Finding the biaxial strain in the (0001) plane that gives ZnSiN2 (P3m1) a target band gap

Using G0W0@PBE in ABINIT, we looked for the biaxial strain in the (0001) plane at which the band gap of ZnSiN2 (P3m1) equals 1.34 eV to within 0.02 eV. Before these calculations, all structures were relaxed with PBE. Only the settings 0, +0.75, +1.5 and +2.25 % are available for runs, so the search is limited to these.

Starting from +0.75 %, the result is 1.45 eV. This is too high, and a single run does not tell us which way to go, so a second run is made at +2.25 %. It gives 1.22 eV. The linear estimate from the last two runs is about +1.47 %. The closest setting we can use is +1.5 %, which yields 1.34 eV. This lies within the tolerance of the target, so the search ends here, after three runs.